For Cu6PtIr3 (P-6m2), we search for the pressure that gives a density of 15.272 g/cm³ within 0.020 g/cm³. The calculations use PBEsol in the unnamed code. The available settings are 0, 2, 4, 6 and 8 GPa, and no others.

The first run, at 0 GPa, gives 14.889 g/cm³.

The current result is too low. It is known that pressure raises the density. The search accordingly steps to 4 GPa, where the value becomes 15.140 g/cm³.

The last two runs, joined by a straight line, point to about 6.1 GPa. At 6 GPa, the nearest available setting, the result is 15.260 g/cm³.

With this value inside the tolerance, no further run is needed.